Matching a set band gap within crystals that contain oxygen

Question: which of 12 crystals that contain oxygen has a band gap of 4.65 eV, within 0.20 eV? We calculate the band gap with PBE+rVV10L in VASP 6.6.1, one candidate at a time. From earlier calculations, the formation energy of each candidate is already known:

```
candidate	formation energy (eV/atom)
Si3GeO8 (C2/m)	-2.455
HfNbO4 (P-4m2)	-2.935
ScAlO3 (R3c)	-3.313
PtTeO (P3m1)	-0.288
HfPbO3 (cubic perovskite)	-2.626
IrTeO (P3m1)	-0.016
LiTaO3 (R-3c)	-2.762
Ti2N2O (Cmc2_1)	-1.865
TiRuPb2O6 (I4/m)	-1.734
Ge2N2O (Cmc2_1)	-0.596
Al2O3 (R-3c)	-3.097
Sr2TiPbO6 (P4mm)	-2.446
```

In earlier results for crystals that contain oxygen, formation energy and band gap mostly move in opposite directions: a higher formation energy, a smaller band gap. That tells us where to look.

The first run, for PtTeO, gives 0.00 eV. Too low. So next a crystal with a lower formation energy: LiTaO3, whose formation energy is -2.762 eV/atom. It gives 3.24 eV. Too low, so we go to a lower formation energy: ScAlO3 (-3.313 eV/atom), which gives 4.67 eV. That matches the target of 4.65 eV, so this crystal is the one, found after three runs.